The question is which of 15 crystals that contain ruthenium has a longitudinal speed of sound of 5.721 km/s, within 0.100 km/s. I answer it by calculating the candidates one after another with PBEsol in VASP. The table below gives the mean nearest-neighbour distance of each candidate, as known from earlier calculations.

```
candidate              mean nearest-neighbour distance (Å)
LiRuPb2 (Heusler)                                    2.900
Nb4Ru2CN (P-3m1)                                     2.299
ScRu (CsCl type)                                     2.744
HfRuTe (half-Heusler)                                2.692
YRuBi (half-Heusler)                                 2.847
IrRuSiGe (P4mm)                                      2.538
IrRu2 (CdI2 type)                                    2.645
GaRu2P (P2_1)                                        2.340
MnRu2Sn (Heusler)                                    2.663
Ti2BeRu (P4/mmm)                                     2.597
Ba2RuH6 (Fm-3m)                                      1.965
Ti2TaRu3 (P4/mmm)                                    2.654
RuO2 (Pa-3)                                          1.973
Mg2RuH6 (Fm-3m)                                      1.819
TaRuSb (half-Heusler)                                2.651
```

I used a trend from earlier results for crystals that contain ruthenium. Those with a larger mean nearest-neighbour distance mostly have a lower longitudinal speed of sound. The first candidate is Ti2TaRu3, with a longitudinal speed of sound of 5.874 km/s. The value is above the target. I therefore chose HfRuTe, with its larger mean nearest-neighbour distance of 2.692 Å, and got 4.710 km/s. The value is below the target. I therefore chose MnRu2Sn, with its smaller mean nearest-neighbour distance of 2.663 Å, and got 5.749 km/s. I therefore ended the search here, since this is the crystal I set out to find.